**Biaxial strain in the (001) plane as a control on the in-plane stress of Mg2ZnCdS4 (I-42m)**

The aim is to find the biaxial strain in the (001) plane at which Mg2ZnCdS4 (I-42m) attains an in-plane stress of 1.29 GPa, to within 0.10 GPa. Calculations with PET-MAD-S 1.6 in UPET provide the answer. Only the settings -2.4, -1.2, +1.2 and +2.4 % enter the calculations, so the answer must come from among them.

The search starts at +1.2 %, where the result is 0.67 GPa. The value so far is too low. Since more stretching needs more tensile stress, the search moves to +2.4 %, which gives 1.29 GPa. With this result inside the tolerance, the search concludes.